## Crystals of space group P-3m1: locating a target volume per atom

The task is to find a crystal with a volume per atom of 11.153 Å³, within 0.600 Å³, among 13 crystals of space group P-3m1. The volume per atom of each candidate is computed separately with LDA in VASP.

Each candidate's mean atomic mass, known in advance, is given below.

```
candidate,mean atomic mass (u)
CaMg2N2,23.3
SrMg2As2,57.2
Cs2SnF6,55.4
Y3C2Br,61.8
InCuI4,114.3
Na3Ta2SbO9,46.4
GaInSe2,85.6
SrMg2N2,32.8
SrMg2P2,39.6
YSc5N6,33.1
Zr2NbN3,52.9
Co2PdSi6,43.6
Ga2TeSe,86.5
```

Earlier results for crystals of space group P-3m1 show that those with a higher mean atomic mass mostly have a larger volume per atom. This guides the choice of the next candidate. For Cs2SnF6, the first candidate, the calculation gives 17.380 Å³. The result exceeds the target. We therefore choose YSc5N6, whose mean atomic mass is lower (33.1 u), and obtain 11.410 Å³. The condition is satisfied, and the search is complete after two runs.